Searching crystals that contain cadmium for a wanted elastic constant C13

Of 9 crystals that contain cadmium, I want the one whose elastic constant C13 is 58 GPa, within 4 GPa. Calculations with LDA in CP2K are done for one candidate at a time. Below, the candidates are listed with their formation energy, taken from earlier calculations.

```
candidate          formation energy (eV/atom)
Al2CdSnO6 (P-3m1)                     -2.2372
CdHgS2 (P-4m2)                        -0.4695
CdPbSe2 (R-3m)                        -0.4775
Zn3CdO4 (P-4m2)                       -1.4855
CdSiS2 (P-6m2)                        -0.2701
Cd3SeS2 (I-4m2)                       -0.6178
Cd2TeSe (R3m)                         -0.4322
CdPbSeS (R3m)                         -0.4731
CdSnAs2 (I-42d)                       -0.0892
```

Earlier results for crystals that contain cadmium show that those with a higher formation energy mostly have a lower elastic constant C13. This guides the choice of the next candidate.

The first candidate is CdPbSe2, and its elastic constant C13 comes out as 52 GPa.

Since the value is too low, a lower formation energy is needed. Cd3SeS2 has -0.6178 eV/atom and gives 55 GPa.

The search is complete after two runs, since this crystal is the one that was looked for.